# Determination of the biaxial strain in the (100) plane that yields a target mean nearest-neighbour distance in Bi3SbTe5Se (Cm)

Calculations with PBE+D3(BJ) in GPAW are used to find the biaxial strain in the (100) plane at which the mean nearest-neighbour distance of Bi3SbTe5Se (Cm) is 2.9740 Å, within 0.0010 Å. The set of settings at which runs are possible is limited to -3, -2, -1 and 0 %.

The first run, at -1 %, gives 2.9938 Å. The current value is too high. It is known that stretching a crystal usually moves its atoms apart. The search therefore moves to -2 %, which yields 2.9857 Å. Linear estimation from the last two results places the target near -3.4 %. The closest setting available is -3 %, where the value is 2.9743 Å. The target, 2.9740 Å, is thus reached within the tolerance after three runs.